Among 15 crystals of space group Pmmn, the aim was to find one with a density of 7.5 g/cm³, within 0.3 g/cm³. Each candidate was calculated separately with r2SCAN in the unnamed plane-wave code. Before the search began, the mean atomic mass of each candidate was known. It is given below.

| candidate | mean atomic mass (u) |
|---|---|
| Ti2SiC | 34 |
| ScInN2 | 47 |
| SrLaPd4Ge4 | 94 |
| HgTe4S | 124 |
| HfZnBi | 151 |
| CaCu2O3 | 36 |
| HfVNi4 | 77 |
| CuIr | 128 |
| AlCu | 45 |
| Ta2O5 | 63 |
| SrCu2O3 | 44 |
| NiPtGe | 109 |
| RuB2 | 41 |
| Zr2CN | 52 |
| TaVNi4 | 78 |

Among crystals of space group Pmmn, a higher mean atomic mass had mostly come with a higher density in earlier results, so this trend was followed when picking candidates.

The first calculation was for NiPtGe, and the result was 13.0 g/cm³.

Because the result was too high, the search turned to a lower mean atomic mass. AlCu, with a mean atomic mass of 45 u, gave 5.7 g/cm³.

A linear estimate based on the last two results gave a mean atomic mass of about 61 u. The closest remaining candidate, Ta2O5 at 63 u, gave 7.6 g/cm³.

Since this was close enough to 7.5 g/cm³, this crystal was the one looked for and the search ended after three runs.